Target: an elastic constant C13 of 94.43 GPa, within 4.00 GPa, among 10 crystals of four elements. Candidates are calculated one at a time with PET-OMat-S in UPET 0.3.1.

Previously calculated mean nearest-neighbour distances of the candidates are as follows.

```
candidate    structure  mean nearest-neighbour distance (Å)
YSc2AlN4        I4/mmm                                 2.16
ScAlGa2N4        P-42m                                 1.96
BaCoCuAs2        I-4m2                                 2.61
Cd2SiSnP4          I-4                                 2.39
AlGa6Sb3As4        R3m                                 2.54
Be2Cd3TeS4       I-4m2                                 2.37
AlGa2In3As6       P31m                                 2.54
CaCoNiSn2        I-4m2                                 2.69
Ce2Pt3Ru3B4     P6/mmm                                 2.29
AlFe2SbO6           R3                                 1.98
```

Guide for the choice: in earlier results on crystals of four elements, those with a larger mean nearest-neighbour distance mostly had a lower elastic constant C13.

The first candidate is AlGa6Sb3As4, with an elastic constant C13 of 24.75 GPa.

That is too low. Next comes a crystal with a smaller mean nearest-neighbour distance: Ce2Pt3Ru3B4, at 2.29 Å. It gives 167.31 GPa.

A straight line through the last two results puts the target at a mean nearest-neighbour distance of about 2.42 Å. Nearest among those left: Cd2SiSnP4 (2.39 Å), giving 50.06 GPa.

From a straight line through the last two points, the target corresponds to a mean nearest-neighbour distance of about 2.35 Å. Be2Cd3TeS4, at 2.37 Å, comes nearest among those left and yields 51.25 GPa.

In total, four runs were made. The wanted mean nearest-neighbour distance was expected between 2.29 Å and 2.37 Å, judging by the results and the rule that directed the search. The untried candidates all lie outside this range. The closest result belongs to Be2Cd3TeS4: 51.25 GPa.